## Determination of the biaxial strain in the (001) plane at which Si2GeSnO8 (P1) reaches a target volume per atom

Objective: find the biaxial strain in the (001) plane at which the volume per atom of Si2GeSnO8 (P1) reaches 15.12 Å³ within 0.05 Å³. Each run is a PW91 calculation in SIESTA 5.4.2. Runs are available only at the following settings: -2.4, -1.2, 0, +1.2 and +2.4 %.

The first run is made at 0 % and gives 14.87 Å³. As stretching a crystal usually gives it more volume, a value that is too low indicates on which side to continue. The next run uses +2.4 % and yields 15.38 Å³. The last two results, joined by a straight line, put the target near +1.2 %. The run is made at +1.2 %, the closest available setting, and gives 15.13 Å³. This is within the tolerance, and the search ends.